**Adjusting share of Mg replaced by Li to reach a chosen lattice parameter b in Mg5ZnO6 (Amm2)**

Goal for Mg5ZnO6 (Amm2): find the share of Mg replaced by Li that gives a lattice parameter b of 3.4906 Å, to within 0.0007 Å. Runs are done in MACE at the MACE-MPA-0 level. The available settings are 0, 3.33, 5 and 10 %, and no others can be run.

First run at 5 %: 3.4889 Å. Too low so far, and one run does not show which way to go. A second run at 3.33 % gives 3.4925 Å. No setting meets the tolerance. The target of 3.4906 Å lies between the results of 3.33 % and 5 %, which are neighbours, but neither is close enough. Closest is 5 %, at 3.4889 Å. A straight line between the two results reaches the target at about 4.2 %.